Calculations with r2SCAN in VASP were used to find at which share of Si replaced by Sn the density of Si (I4/mmm) came to 2.099 g/cm³, within 0.200 g/cm³. Calculations could be carried out only at 0, 25, 50, 75 and 100 %.

The run at 25 % came first and gave 3.414 g/cm³. The result exceeded the target, but one run alone did not indicate the direction. A second run at 50 % gave 4.261 g/cm³.

Since the value had moved away from the target, 0 %, on the other side, was tried next and gave 2.197 g/cm³. This lay within the tolerance, and no further settings were tried.